### The share of Ti replaced by Zr required for a given volume per atom of BaTiO3 (cubic perovskite)

The volume per atom of BaTiO3 (cubic perovskite) depends on the share of Ti replaced by Zr. The setting at which it reaches 13.45 Å³, within 0.10 Å³, is located here by calculations with rigid-ion Morse in LAMMPS. It should be understood that results can be obtained solely at 0, 25, 50, 75 and 100 %.

The first run, at 25 %, gives 13.28 Å³.

The result lies below the target. To establish which way to move, a second run is made at 50 %, yielding 13.77 Å³.

Although the target of 13.45 Å³ is enclosed by the results for 25 % and 50 %, two neighbouring settings, both miss the tolerance. The best available setting is therefore 25 %, with 13.28 Å³. By linear interpolation, the target would be reached at about 34 %.